Calculations with PBE in VASP 6.6.1 were used to find the pressure that brought the lattice parameter b of LiZnF3 (Cmcm) to 9.46 Å, within 0.03 Å. Runs were possible only at 0, 4, 8 and 16 GPa.

The series began at 0 GPa, with a result of 9.68 Å. So far the result was too high. It is known that pressure usually shortens the lattice parameters. On that basis 8 GPa was chosen next. It gave 9.31 Å.

From a straight line through the last two points, the target lay at about 4.8 GPa. At 4 GPa, the nearest available setting, the result was 9.46 Å. This result was close enough to the target of 9.46 Å, within the tolerance, and the search was finished.